### Finding the pressure that gives GaB3N4 (Imm2) a chosen volume per atom

We want the pressure at which GaB3N4 (Imm2) has a volume per atom of 9.127 Å³. A deviation of up to 0.070 Å³ is acceptable. The calculations use PET-OMAD-S+D3(BJ) in UPET. Runs are available only at 0, 2, 4, 6 and 8 GPa.

The first run, at 0 GPa, gives 10.351 Å³.
At this point the value is too high. A known fact helps here: pressure lowers the volume per atom. It points the search toward 2 GPa. The value for 2 GPa is 9.683 Å³.
A linear estimate from the last two runs points to about 3.7 GPa. The closest setting we can use is 4 GPa. The result there is 9.350 Å³.
The last two runs define a straight line. That line hits the target at roughly 5.3 GPa. The run at 6 GPa, the nearest setting, gives 9.089 Å³.
This falls within the tolerance. No further runs are needed.